This search goes through 9 crystals that contain molybdenum, one at a time, until one shows an effective hole mass of 1.007 mₑ within 0.020 mₑ. Method: rev-vdW-DF2 in VASP. Minimum direct gap of each candidate, from earlier calculations:

```
candidate         minimum direct gap (eV)
Mo2TeSe3 (Imm2)                      0.94
MoS2 (R3m)                           1.73
MoTeSe (P-3m1)                       1.23
Mo2SeS3 (Cm)                         1.45
WMo3Te5S3 (Pm)                       0.97
WMo2Se2S4 (P3m1)                     0.95
WMo2Se6 (Cm)                         1.42
WMo3S8 (P-6m2)                       1.54
WMoTeS3 (Pm)                         1.46
```

For crystals that contain molybdenum, earlier calculations found a smaller effective hole mass mostly where the minimum direct gap is larger. The next candidate is picked on that basis.

Mo2SeS3 is calculated first and gives 0.818 mₑ. That is below the target, so the next candidate should have a smaller minimum direct gap: WMo2Se6, whose minimum direct gap is 1.42 eV. It gives 0.936 mₑ. To raise the result, the next crystal has a smaller minimum direct gap: MoTeSe, at 1.23 eV. Its calculation gives 1.268 mₑ. WMo2Se6 gave the closest result, 0.936 mₑ. By the rule guiding the search and the results so far, the wanted crystal needs its minimum direct gap between 1.23 eV and 1.42 eV. No untried candidate is in that window, so the search stops after three runs.